Among 10 films that contain titanium, one with a net spin moment per atom of 0.39 μB within 0.01 μB is sought. Candidates are calculated one after the other with LDA using SIESTA. The crystal structures used in these calculations had previously been relaxed with PBE.

Previous calculations have established the density of states near the Fermi level of each candidate. The table below presents these values.

```
candidate,crystal structure,film,DOS within 0.2 eV of the Fermi level (states/eV per atom)
TiFe2Mo(110),P4/mmm,4.2 Å,0.9
TiPtSi2(010),–,"7 Å, Ti at the surface",0.7
TiRuO4(010),Cmmm,13.3 Å,0.6
TiAlFe2(110),–,"8 Å, Ti at the surface",1.1
Ti2Ta3W5(010),–,"12 Å, Ti at the surface",1.2
TiTaO4(010),Cmmm,13.6 Å,0.5
Ti2CrN3(110),I4/mmm,4.2 Å,0.4
Ti2Nb4C3(10-10),–,"8 Å, Ti at the surface",1.0
TiVO4(100),I-4m2,7.5 Å,0.5
TiWCN(11-20),P3m1,8.7 Å,0.7
```

In selecting candidates, use is made of the observation, based on earlier results for films that contain titanium, that a higher density of states near the Fermi level is mostly associated with a smaller net spin moment per atom.

For TiTaO4(010), the first crystal considered, the net spin moment per atom comes out as 0.09 μB.

This value is too low, so a crystal with a lower density of states near the Fermi level is considered next: Ti2CrN3(110), whose density of states near the Fermi level is 0.4 states/eV per atom. It gives 0.39 μB.

The deviation from the target lies within the tolerance. This crystal is accordingly the one sought, found after two runs.